The aim here is to find the biaxial strain in the (0001) plane at which the density of Rh3Pb2S2 (R-3m) reaches 10.19 g/cm³, within 0.02 g/cm³. Calculations with LDA in SIESTA provide the answer. Runs are available at -2, -1, 0, +1 and +2 % and at no other settings.

At -1 %, the opening run comes out at 10.31 g/cm³.
So far the result is too high. Physics offers a guide here: stretching a crystal usually lowers its density. Following that hint, the next run uses 0 % and yields 10.18 g/cm³.
That falls inside the tolerance, which brings the search to a close.
An interpolation between the runs puts the point of exactly 10.19 g/cm³ at roughly -0.08 %.